Biaxial strain in its plane as a handle on the mean nearest-neighbour distance of AlCl3 (single layer)

Which biaxial strain in its plane gives AlCl3 (single layer) a mean nearest-neighbour distance of 2.3675 Å, within 0.0010 Å? Calculations with PET-OMat-S in UPET will tell us. Before guessing, remember that the setting can only be 0, +1, +2 and +3 %, because those are the runs we are able to do.

The first run, at +2 %, gives 2.3589 Å.

We are too low at this point. The physics helps here: stretching a crystal usually moves its atoms apart. So we move to +3 %, and that gives 2.3673 Å. That is within the tolerance, so we stop.